HfTi2NbN4 (Pmm2): finding the pressure that gives the wanted lattice parameter b

Here we look for a pressure that brings the lattice parameter b of HfTi2NbN4 (Pmm2) to 4.3612 Å. The tolerance is 0.0010 Å. The runs use MACE-MPA-0 in MACE. Keep the available settings in mind. They are 0, 1.5, 3, 4.5 and 6 GPa, and nothing in between.

The first try is at 6 GPa, and it gives 4.3464 Å. The last value was too low. Since pressure usually shortens the lattice parameters, the right move is toward 4.5 GPa. The result there is 4.3535 Å.

The linear estimate from the last two runs is about 2.9 GPa. The nearest setting is 3 GPa. There we get 4.3607 Å. That falls within the tolerance. We are done after three runs.

The table below lists all of these runs, in the order they were made.

```json
[
  {"pressure (GPa)": 6, "b (Å)": 4.3464},
  {"pressure (GPa)": 4.5, "b (Å)": 4.3535},
  {"pressure (GPa)": 3, "b (Å)": 4.3607}
]
```